**Among crystals that contain lead: which crystal has the elastic constant C44 we need**

Here we search 12 crystals that contain lead for an elastic constant C44 of 86 GPa. The tolerance is 2 GPa. We calculate one candidate after the other with SevenNet-0 in SevenNet. From earlier calculations, each candidate has a known volume per atom. The table collects them.

```
candidate   structure  volume per atom (Å³)
Zr4AlPb         P-6m2                  22.2
PbBi           P4/mmm                  32.0
Ti3Pb2S2         R-3m                  20.5
Ba2TiPbO6       Fm-3m                  14.7
ZrHfPb2O6      P4/mmm                  14.6
Sr2HfPbO6       Fm-3m                  14.9
Ni3SnPbS2        R-3m                  17.4
MgPbSe2          R-3m                  25.3
BaPbF6           R-3m                  16.7
CaSn2PbO6      P4/mmm                  13.7
Si2PbN4         I-42d                  12.2
Ba2Nb3PbO9     P4/mmm                  14.2
```

Earlier results for crystals that contain lead link the two properties the opposite way: a larger volume per atom mostly comes with a lower elastic constant C44. This holds for crystals that contain lead, and we use it to guide the choice. First candidate: Ba2TiPbO6. Its elastic constant C44 is 71 GPa. We are below the target. So we look for a smaller volume per atom. Si2PbN4, at 12.2 Å³, gives 86 GPa. The search is over after two runs: this crystal is the one we were looking for.